**Picking one of the crystals that contain zirconium to match a Debye temperature**

Which of these 10 crystals that contain zirconium reaches a Debye temperature of 554 K, to within 20 K? Candidates were calculated one by one, PET-OMat-S in UPET. The table lists the volume per atom for each candidate, from previous calculations.

```
candidate    structure  volume per atom (Å³)
ZrCrMo4N6         P3m1                 10.19
ZrHfS             Imm2                 19.91
ZrGeN2          P4/mmm                 12.25
ZrPd7As2        I4/mmm                 16.91
Zr2TiN3           P2/m                 11.38
ZrHf3Pt4Ge4      P-43m                 19.68
Zr2TaSiC2         P3m1                 14.40
ZrNb6N7           R-3m                 11.22
ZrHf2CrC4         C2/m                 11.73
ZrHf2V            Imm2                 20.56
```

In crystals that contain zirconium, the volume per atom and Debye temperature have mostly moved in opposite directions in earlier results: a larger volume per atom, a lower Debye temperature. That is used to pick the next candidate.

I started with ZrPd7As2. Result: 259 K.

That is below target. Next is ZrCrMo4N6, with a smaller volume per atom of 10.19 Å³. Result: 703 K.

Fitting a line through the last two results gives a volume per atom of roughly 12.45 Å³. Of the remaining crystals, ZrGeN2 comes closest with 12.25 Å³, and gives 505 K.

A linear estimate through the last two runs gives about 11.74 Å³ in volume per atom. The closest candidate not yet run is ZrHf2CrC4, at 11.73 Å³. It gives 560 K.

This crystal meets the target within the tolerance. Total: four runs.